## Biaxial strain in the (001) plane and the density of Al8CuRuMo2 (Pmm2)

Search log for Al8CuRuMo2 (Pmm2): which biaxial strain in the (001) plane gives a density of 4.547 g/cm³, with a tolerance of 0.010 g/cm³? Each point is an r2SCAN calculation in VASP. Runs can be done at -2, -1, 0, +1 and +2 % only.

First run at -2 %: 4.623 g/cm³. Current result is too high, and stretching a crystal usually lowers its density. That points to 0 %, which comes out at 4.472 g/cm³. Fitting a straight line to the last pair of runs points to about -1.0 %. At -1 %, the nearest setting on offer, the result is 4.546 g/cm³. Close enough to 4.547 g/cm³. Done after three runs.